The aim is to find the biaxial strain in the (001) plane at which the strain normal to the plane of Nb2Pd3Se8 (Pbam) reaches 0.51 %, within 0.04 %. Calculations with r2SCAN in VASP are used to answer this. Because the runs were restricted to -2, -1, +1 and +2 %, intermediate settings are not considered here.

For the first run, at -1 %, the value obtained is 0.22 %. As the result is too low and a crystal that is stretched in a plane usually gets thinner across it, the search moves to -2 %. That run gives 0.50 %. In total two runs were needed, as this result falls within the tolerance.